Search for a prescribed effective electron mass among crystals that contain molybdenum

Among 9 crystals that contain molybdenum, we seek one with an effective electron mass of 2.390 mₑ ± 0.060 mₑ, computing candidates in turn with PBE using VASP 6.6.1. The band gap of each candidate is known from earlier calculations, as listed below.

```
candidate,band gap (eV)
Li3GaMo2As2O14 (P-1),2.85
NbCoMo2O10 (P4mm),0.32
Mo2TeSO12 (I4mm),1.08
Li3AlMo2As2O14 (P-1),2.83
HfMoO5 (Pmn2_1),0.76
Li3InMo2As2O14 (P-1),2.86
Rb4MoSe4 (P-43m),0.32
ZrHf2MoO8 (Amm2),0.77
ZrHfMo2O8 (P2/m),0.70
```

Among crystals that contain molybdenum, a larger band gap has mostly gone with a larger effective electron mass in earlier results, and this guides the search.

Li3GaMo2As2O14 is tried first, with an effective electron mass of 2.513 mₑ.

The value is too high. Li3AlMo2As2O14, with a smaller band gap (2.83 eV), gives 2.425 mₑ.

This is the crystal sought, found after two runs.